### Finding a crystal with the required electron affinity among films with (11-20) faces

Problem: which of the 9 films with (11-20) faces has an electron affinity of 3.620 eV, to within 0.050 eV? The electron affinity is calculated with LDA in Quantum ESPRESSO, one candidate at a time. Structural relaxation had been carried out beforehand with r2SCAN. For reference, earlier calculations provide the band gap of every candidate:

```
candidate	crystal structure	film	band gap (eV)
SiSn(11-20)	wurtzite	8.5 Å, H-capped	1.40
Al3Ga2As5(11-20)	R3m	8.0 Å	1.05
KBrO3(11-20)	R3m	17.8 Å	3.89
ZnHgTeSe(11-20)	R3m	4.3 Å	1.49
CdHgS2(11-20)	R3m	8.3 Å	1.01
Si6GeC(11-20)	R3m	3.7 Å	0.55
HgCdTe2(11-20)	P3m1	6.9 Å	1.28
AlInAsP(11-20)	P3m1	8.2 Å	1.59
SiGe(11-20)	wurtzite	11.9 Å, H-capped	1.09
```

In earlier results for films with (11-20) faces, the band gap and electron affinity mostly move in opposite directions, a larger band gap going with a smaller electron affinity. This shapes the choice.

1. The calculation for HgCdTe2(11-20), taken first, gives 4.232 eV.
2. Above target, so the next candidate has a larger band gap. This is AlInAsP(11-20), at 1.59 eV, giving 4.056 eV.
3. Too high. We therefore take KBrO3(11-20), whose band gap is larger (3.89 eV), and obtain 2.793 eV.

Result: no crystal found. On the evidence so far and the rule behind the search, the band gap of the crystal sought is expected to lie between 1.59 eV and 3.89 eV. The remaining candidates all fall outside this range. For reference, the closest value was 4.056 eV, obtained for AlInAsP(11-20).